The goal was to identify which of 10 crystals that contain hafnium has a formation energy of -3.3653 eV/atom to within 0.1000 eV/atom. For this purpose, the formation energy was calculated with PBEsol in GPAW, one candidate after another. The following table gives, for each candidate, the mean nearest-neighbour distance known from earlier calculations.

| candidate | structure | mean nearest-neighbour distance (Å) |
|---|---|---|
| HfTi2N3 | P-3m1 | 2.1462 |
| HfVO4 | Pmn2_1 | 1.9016 |
| Hf3V2 | P3m1 | 2.7839 |
| HfSe2 | Pca2_1 | 2.6250 |
| HfTiTaSi6 | P2 | 2.5798 |
| Cs2HfVBr6 | P-3m1 | 2.8432 |
| ZrHfCo4Si3Ge | Amm2 | 2.3505 |
| CsHfSb | P4/nmm | 3.1796 |
| Y2HfSiO7 | Cm | 1.8581 |
| Y4Zr3HfO14 | R-3m | 2.1187 |

Among crystals that contain hafnium, earlier results indicate that a larger mean nearest-neighbour distance is mostly accompanied by a higher formation energy. This relation was used to select the next candidate.

1. The first candidate, HfTi2N3, gives a formation energy of -1.8735 eV/atom.
2. The value exceeds the target, and we therefore selected Y2HfSiO7, whose mean nearest-neighbour distance of 1.8581 Å is smaller. Its calculation gives -3.3704 eV/atom.

With agreement within the tolerance, this crystal is the one sought, found after two runs.